The goal is the biaxial strain in the (10-10) plane at which ZnAlAsS (R3m) has a minimum direct gap of 2.375 eV, to within 0.020 eV. Each run uses MGGAC in VASP 6.6.1. r2SCAN was used for the relaxation that preceded these calculations. The choice of setting is limited to 0, +1, +2 and +3 %.

We start at 0 % and get 2.493 eV. The result is too high, and the first run sat at the edge of the range. So only one direction is left. Running +2 % gives 2.241 eV. By a linear estimate, the target lies at about +0.9 %. The closest available setting is +1 %, and it gives 2.370 eV. Close enough to the target of 2.375 eV. The search ends after three runs.

All runs described above appear below, in order.

| strain (%) | minimum direct gap (eV) |
|---|---|
| 0 | 2.493 |
| 2 | 2.241 |
| 1 | 2.370 |